A crystal with the wanted effective electron mass among crystals of space group P-4m2

Using VASP 6.6.1 with r2SCAN, candidates among 10 crystals of space group P-4m2 are calculated one by one until one has an effective electron mass of 0.58 mₑ, within 0.02 mₑ. Earlier calculations give the minimum direct gap of each candidate:

| candidate | minimum direct gap (eV) |
|---|---|
| NaIn3Sb2Te2 | 0.471 |
| LiIn3Sb2Te2 | 0.575 |
| Hf3GeO8 | 1.698 |
| AlInSbP | 0.534 |
| Cs2K3CuTeO2 | 1.129 |
| Zn3CdO4 | 0.640 |
| Si3GeO8 | 5.539 |
| Mg3CdO4 | 2.245 |
| KIn3Sb2Te2 | 0.436 |
| CsKCdSe2 | 1.521 |

Choice of candidate uses a trend from earlier results: among crystals of space group P-4m2, those with a larger minimum direct gap mostly have a larger effective electron mass. First candidate: Zn3CdO4, with an effective electron mass of 0.13 mₑ. To bring the value up, Si3GeO8 is chosen (minimum direct gap 5.539 eV, larger). Result: 0.59 mₑ. This crystal fits the target, and the search ends after two runs.